This experiment searches 12 crystals that contain sulfur for a band gap of 2.789 eV, allowing 0.100 eV either way. Each candidate is calculated separately with HSE06@PBE, using GPAW. Lattice and atomic positions were taken from an earlier relaxation carried out with PBE. The mean atomic mass of each candidate is already known and is listed below.

| candidate | structure | mean atomic mass (u) |
|---|---|---|
| ZnGa2S4 | Aem2 | 47.6 |
| Ag6TeSI2 | C2 | 106.1 |
| CaSO4 | F-43m | 22.7 |
| GeSeS | Cc | 61.2 |
| MgGeSeS | R3m | 52.0 |
| ZnGa2S4 | I-4 | 47.6 |
| NaBiS2 | R-3m | 74.0 |
| ZrSeS | R3m | 67.4 |
| MgS | wurtzite | 28.2 |
| K2CdAu4S4 | Ibam | 100.6 |
| ZnCdHgS3 | P3m1 | 79.1 |
| Zn4Te2SeS | Cm | 78.5 |

The choice of candidates is guided by a trend seen in earlier results for crystals that contain sulfur: where the mean atomic mass is higher, the band gap is mostly smaller. The first candidate is Zn4Te2SeS, with a band gap of 1.766 eV. The result lies below the target, which points to a lower mean atomic mass. The next candidate is GeSeS, with 61.2 u, and it gives 2.797 eV. With this the search is complete. This crystal meets the target of 2.789 eV within the tolerance.